### Target volume per atom for SnO2 (rutile): search over biaxial strain in the (100) plane

Task: find the biaxial strain in the (100) plane at which the volume per atom of SnO2 (rutile) reaches 11.63 Å³, within 0.02 Å³. Each run calculates the volume per atom with r2SCAN0 in the unnamed plane-wave code. Each run must use one of the following settings: -3.6, -2.4, -1.2 and 0 %.

At 0 %, the first calculation gives 11.78 Å³. The current value is too high. Since stretching a crystal usually gives it more volume, the next run uses -2.4 %, which gives 11.56 Å³.

Drawing a straight line through the last two runs puts the target at about -1.6 %. The run at -1.2 %, nearest to it, gives 11.67 Å³. The results for -2.4 % and -1.2 % bracket 11.63 Å³, and no setting lies between them. Both miss the tolerance. -1.2 % is the closer, at 11.67 Å³. A straight line through the two results crosses the target at about -1.6 %.